## Which value of the pressure brings CdSnTe2 (P-6m2) to the wanted mean nearest-neighbour distance

To see where the mean nearest-neighbour distance of CdSnTe2 (P-6m2) comes to 2.8318 Å within 0.0010 Å, I varied the pressure and calculated each case with rev-vdW-DF2 in VASP 6.6.1. Any run I do has to be at one of 0, 2, 4 and 6 GPa, as no other settings are possible.

Starting at 0 GPa, I got a value of 2.8812 Å. The last result was too high, and since pressure usually brings the atoms closer together, 2 GPa was the sensible next setting. That run gave 2.8552 Å.

A linear estimate from the two latest runs gives about 3.8 GPa. The nearest available setting is 4 GPa, and there the result was 2.8313 Å. So 4 GPa is the answer, with 2.8313 Å. I needed three runs to get there.